Task: find which of 8 crystals of space group I-4 has a band gap of 0.4 eV, within 0.1 eV. The band gap is calculated for one candidate at a time, with TM in VASP. Earlier calculations give the volume per atom of each candidate:

| candidate | volume per atom (Å³) |
|---|---|
| AlCd2CuSe4 | 24.598 |
| MgHgPb2As4 | 29.241 |
| LaLuNb2S8 | 23.095 |
| Ga2CuAgSe4 | 22.937 |
| BaSrAgSbO6 | 14.017 |
| AlCdCuHgSe4 | 24.732 |
| Al4SeC2S | 15.639 |
| SiSnPb2Sb4 | 26.996 |

Earlier results on crystals of space group I-4 are used here. In that group, the band gap is mostly smaller where the volume per atom is larger.

1. SiSnPb2Sb4 is calculated first and gives 0.0 eV.
2. The value falls short. A crystal with a smaller volume per atom should help. LaLuNb2S8, at 23.095 Å³, gives 1.1 eV.
3. Linear estimate from the last two results: volume per atom near 25.577 Å³. Closest remaining candidate: AlCdCuHgSe4, at 24.732 Å³. Result: 0.3 eV.

This is the crystal that was looked for. The search ends after three runs.